## Finding the pressure for a target maximum zone-centre phonon frequency without LO shift in SiC (Pnnm)

The task is to find the pressure that gives SiC (Pnnm) a maximum zone-centre phonon frequency without LO shift of 1013 cm⁻¹. The result may differ from the target by 4 cm⁻¹. Each run uses PBEsol in ABINIT. We can run calculations at the following settings only: 0, 4, 8, 12 and 16 GPa.

The first run is at 0 GPa. It gives 951 cm⁻¹. The first run was made at a setting at one end of the range, and its value was too low, so only settings on one side remain. The next run therefore uses 4 GPa, which gives 974 cm⁻¹.

A linear estimate from the last two runs puts the target near 10.8 GPa. The closest setting that can be used is 12 GPa. The run there gives 1016 cm⁻¹. The result falls inside the tolerance. The search is complete.